This search goes through 11 crystals that contain hafnium looking for a formation energy of -0.95 eV/atom, within 0.10 eV/atom. We run PBE in VASP on one candidate at a time. For guidance we have the mean atomic mass of all candidates, as follows:

| candidate | mean atomic mass (u) |
|---|---|
| YHfCoNi (Pmc2_1) | 96.3 |
| HfV3O8 (Cmmm) | 38.3 |
| ZrHfTi2N4 (Pmmm) | 52.7 |
| HfSi2SnO8 (I-4m2) | 40.1 |
| HfMo3N4 (Cmmm) | 65.3 |
| KHf2BiO6 (Fm-3m) | 70.1 |
| Zr3HfO8 (R-3m) | 48.3 |
| ZrHfSiGeO8 (I-4) | 41.5 |
| HfTaC2 (P-3m1) | 95.9 |
| Hf2AlAsTe2 (P-4m2) | 119.0 |
| Hf4WN5 (I4/mmm) | 96.8 |

Earlier results for crystals that contain hafnium show that those with a higher mean atomic mass mostly have a higher formation energy. We use this to guide the choice.

The search opens with KHf2BiO6. Its formation energy is -2.56 eV/atom.

That is too low, so we moved to a crystal with a higher mean atomic mass: Hf2AlAsTe2, at 119.0 u. It gives -0.71 eV/atom.

That is too high, so we moved to a crystal with a lower mean atomic mass: Hf4WN5, at 96.8 u. It gives -1.37 eV/atom.

Here is where things stand: no remaining candidate has a mean atomic mass between 96.8 u and 119.0 u, which is the window the results and the search rule point to. The nearest value we found was -0.71 eV/atom, for Hf2AlAsTe2. That closes the search.